Among 9 crystals of three elements, we looked for one with a band gap of 5.419 eV, within 0.200 eV. The band gap was calculated with HSEsol in VASP, candidate by candidate. Before these calculations, the structures were relaxed with PBEsol.

Each candidate came with a known mean atomic mass, shown below.

| candidate | mean atomic mass (u) |
|---|---|
| K2PtC2 (P-3m1) | 59.5 |
| TiCr3N4 (Pm-3m) | 32.5 |
| Zn3TeSe2 (P-3m1) | 80.3 |
| Ge2SnTe3 (P-3m1) | 107.8 |
| TiGeO4 (P2_1/c) | 30.7 |
| Rb2NiF6 (Fm-3m) | 38.2 |
| ZrSeO (P4/nmm) | 62.1 |
| AlBN2 (P3m1) | 16.5 |
| Sc2Sn2O7 (Fd-3m) | 39.9 |

For crystals of three elements, earlier data linked mean atomic mass and band gap. A higher mean atomic mass mostly came with a smaller band gap. That guided which candidate we tried.

K2PtC2 was calculated first. The band gap was 1.500 eV. This was too low. We picked TiGeO4, with a lower mean atomic mass of 30.7 u. The result was 3.095 eV. That was too low. So a crystal with a lower mean atomic mass came next: AlBN2, with 16.5 u. It gave 5.368 eV. This was the one. It met the target of 5.419 eV, and the search ended after three runs.